Which of 14 crystals of space group Cmm2 has a band gap of 1.21 eV, within 0.09 eV? The search answers this by calculating one candidate at a time with PBE in GPAW. The structures used here come from an earlier relaxation with r2SCAN. The mean atomic mass is known for all candidates. The table lists it.

```json
[
  {"candidate": "Mg3Zn3Cd2S8", "mean atomic mass (u)": 46.9},
  {"candidate": "Zn2CdHgTe2Se2", "mean atomic mass (u)": 107.1},
  {"candidate": "Mg3CdTe2S2", "mean atomic mass (u)": 63.1},
  {"candidate": "Mg3Be3Cd2S8", "mean atomic mass (u)": 36.3},
  {"candidate": "NbCu3Se2S2", "mean atomic mass (u)": 63.2},
  {"candidate": "Zn3CdTe2S2", "mean atomic mass (u)": 78.5},
  {"candidate": "Ba3ZrTi2O9", "mean atomic mass (u)": 49.5},
  {"candidate": "Be3CdTe2S2", "mean atomic mass (u)": 57.3},
  {"candidate": "MgZn2CdTe2Se2", "mean atomic mass (u)": 85.1},
  {"candidate": "CdPb3Te2S2", "mean atomic mass (u)": 131.7},
  {"candidate": "Zn2BeCdTe2Se2", "mean atomic mass (u)": 83.2},
  {"candidate": "Zn2CdSnTe2Se2", "mean atomic mass (u)": 96.9},
  {"candidate": "TiTaNbMo3", "mean atomic mass (u)": 101.6},
  {"candidate": "CdHg3Te2S2", "mean atomic mass (u)": 129.2}
]
```

The choice of candidates is guided by earlier results. For crystals of space group Cmm2, those with a higher mean atomic mass mostly have a smaller band gap.

1. The first candidate is CdHg3Te2S2. Its band gap comes out as 0.00 eV.
2. The result is too low. So the search turns to a lower mean atomic mass. The choice is Zn2BeCdTe2Se2, at 83.2 u. Its result is 1.20 eV.

The target of 1.21 eV is reached within the tolerance. This crystal is the answer, found after two runs.